The question here is at which biaxial strain in the (001) plane the minimum direct gap of Zr3HfO8 (Amm2) reaches 4.145 eV, within 0.020 eV. We answer it with PBE calculations in CP2K 2026.2. These calculations start from structures that had previously been relaxed with PBEsol. Only the settings -1.5, -0.75, 0, +0.75 and +1.5 % were available for the runs.

The initial setting is +1.5 %, and it gives 3.970 eV.
The starting setting was at one end of the range, and the value it produced is too low. This leaves only settings on one side to try. We therefore continue with 0 %, which yields 4.297 eV.
Based on a linear estimate through the last two runs, the target should lie at about +0.70 %. At +0.75 %, the nearest available setting, the result is 4.138 eV.
Since this matches the target of 4.145 eV within the tolerance, no further runs are needed.